Target: a volume per atom of 15.825 Å³ for BeSe (zinc blende), with a tolerance of 0.100 Å³. We vary the share of Se replaced by S and calculate each case with LDA in GPAW. Only 0, 25, 50, 75 and 100 % are possible settings for a run here.

Starting from 100 %, we obtain 13.870 Å³. The first run used a setting at the end of the range. Its result was too low. Only settings on one side remain. The next run uses 75 %. It gives 14.493 Å³. A straight line through the last two runs reaches the target at about 22 %. The nearest available setting is 25 %, and it gives 15.797 Å³. The result matches 15.825 Å³ within the tolerance, which ends the search after three runs.